The question addressed was at which share of N replaced by C the lattice parameter a of HfN (rock salt) attains 4.5251 Å, within 0.0060 Å. It was answered by r2SCAN calculations performed with the unnamed code. No runs can be carried out except at 0, 25, 50, 75 and 100 %.

At 75 %, a value of 4.6117 Å was obtained in the first run. The first value lies above the target. To establish which way to proceed, a second run was carried out at 100 %. The result was 4.6405 Å.

Since the change moved the result away from the target, the setting was taken to the other side, to 25 %. It yielded 4.5535 Å. The last two results, joined by a straight line, place the target at about 1 %. At 0 %, the nearest setting available, 4.5256 Å was obtained. This lies within the tolerance, and the search is ended.

The following table lists every run in the sequence in which it was carried out.

```
share replaced (%)	a (Å)
75	4.6117
100	4.6405
25	4.5535
0	4.5256
```